Calculations with PBE in GPAW 26.7.0 determine at which biaxial strain in the (110) plane the volume per atom of InBi (zinc blende) comes to 39.8 Å³ within 0.1 Å³. The available settings are limited to -2.4, -1.6, -0.8 and 0 %.

The search begins at -0.8 %, which gives 39.5 Å³. The current value is too low. Since stretching a crystal usually gives it more volume, the next run uses 0 % and gives 39.8 Å³. The search ends at 0 %, which gives 39.8 Å³ and thus meets the target.